At which biaxial strain in the (0001) plane does C (R-3m) attain an in-plane stress of 10.992 GPa, within 3.000 GPa? The question was addressed by a series of LDA calculations in VASP 6.6.1. Of all conceivable settings, runs are possible only at -2, -1, +1 and +2 %.

An initial calculation at +2 % resulted in 22.881 GPa. As the result is too high and more stretching needs more tensile stress, the search was moved accordingly. With −1 %, −13.322 GPa was obtained.

From a straight line through the last two points, the target is expected at approximately +1.0 %, so the nearest available setting, +1 %, was used next, giving 12.025 GPa. This is within the tolerance of the target, and the search was ended after three runs.